## Finding the biaxial strain in the (10-10) plane that gives CuCSN (P6_3mc) a set in-plane stress

The biaxial strain in the (10-10) plane is sought at which the in-plane stress of CuCSN (P6_3mc) comes to 1.19 GPa (tolerance 0.10 GPa). Method: MACE-MPA-0 in MACE. The available settings are -1, -0.5, +0.5 and +1 %, and no others.

A first run at −1 % yields −1.15 GPa. More stretching needs more tensile stress. With the value too low, the search moves to +0.5 %, which gives 0.57 GPa. A straight line through the last two runs reaches the target near +1.04 %. The nearest available setting, +1 %, gives 1.13 GPa. This lies within the tolerance. Done after three runs.